Finding the strain along [001] under uniaxial stress at which CdTe (zinc blende) reaches a target mean nearest-neighbour distance

We search for the strain along [001] under uniaxial stress at which the mean nearest-neighbour distance of CdTe (zinc blende) equals 2.8651 Å within 0.0006 Å, using PBE in VASP 6.6.1. Runs can only be done at -3, -1.5, 0, +1.5 and +3 %. Nothing in between is available.

Starting at 0 %, the calculation returns 2.8681 Å.

We know that stretching a crystal usually moves its atoms apart. With the value so far too high, the next setting to try is −1.5 %. It gives 2.8653 Å.

This meets the tolerance, which ends the search after two runs.